**Selecting from crystals of space group P6_3/mmc that contain nitrogen by density**

One at a time, 16 crystals of space group P6_3/mmc that contain nitrogen are calculated with PBEsol in VASP until one has a density of 5.21 g/cm³, within 0.30 g/cm³. Known values of mean atomic mass for the candidates:

| candidate | mean atomic mass (u) |
|---|---|
| NiCN2 | 25 |
| CuWN2 | 69 |
| MgCrN2 | 26 |
| Hf4GaN3 | 103 |
| RuWN2 | 78 |
| TiMoN2 | 43 |
| MoSiN2 | 38 |
| TiCuN2 | 35 |
| InN | 64 |
| TiMo2N | 63 |
| Ba3BiN | 127 |
| BeReN2 | 56 |
| InWN2 | 82 |
| AlGeN2 | 32 |
| Ti4CrN3 | 36 |
| AlCN2 | 17 |

In earlier results for crystals of space group P6_3/mmc that contain nitrogen, mean atomic mass and density mostly rise together, a higher mean atomic mass coming with a higher density. The next candidate is chosen accordingly.

First comes BeReN2, which gives 11.30 g/cm³. The value is too high, so AlCN2 is tried next for its lower mean atomic mass of 17 u. It gives 3.13 g/cm³. Linear estimate from the last two results: a mean atomic mass of about 27 u. Next is MgCrN2, nearest at 26 u, giving 5.12 g/cm³. This crystal is the one looked for, found after three runs.